# Searching crystals that contain barium for a target formation energy

Search over 12 crystals that contain barium. Target formation energy: −0.84 eV/atom within 0.10 eV/atom. Each candidate is a separate PBE calculation in VASP. Known volumes per atom from earlier calculations, listed by candidate:

<table>
<tr><th>candidate</th><th>structure</th><th>volume per atom (Å³)</th></tr>
<tr><td>BaZrGa2Pb2</td><td>Amm2</td><td>29.1</td></tr>
<tr><td>Ba3Zn3P2TeO14</td><td>P321</td><td>15.0</td></tr>
<tr><td>Ba2ZrHfS6</td><td>P-3m1</td><td>25.9</td></tr>
<tr><td>BaLi2Si</td><td>Pmmn</td><td>24.8</td></tr>
<tr><td>Ba3SrIn4O10</td><td>P1</td><td>17.3</td></tr>
<tr><td>BaSr2Ti3O9</td><td>P3m1</td><td>12.7</td></tr>
<tr><td>BaNiP</td><td>P2_13</td><td>21.4</td></tr>
<tr><td>Ba3HfSn2O9</td><td>P-3m1</td><td>14.6</td></tr>
<tr><td>BaSrZrHfO6</td><td>Pmmm</td><td>14.6</td></tr>
<tr><td>Ba2CoP3</td><td>P2_1/c</td><td>24.3</td></tr>
<tr><td>Ba2Ge2SO5</td><td>Pmm2</td><td>16.1</td></tr>
<tr><td>BaZr2SnO6</td><td>Amm2</td><td>15.1</td></tr>
</table>

For crystals that contain barium, earlier results link volume per atom and formation energy. A larger volume per atom mostly means a higher formation energy. The next candidate is chosen on that basis. Starting candidate: Ba3Zn3P2TeO14, with −2.21 eV/atom. The value is too low, so the search moves to a larger volume per atom. Ba2CoP3 has 24.3 Å³, and its result is −0.81 eV/atom. This is the crystal the search was for. The search ends.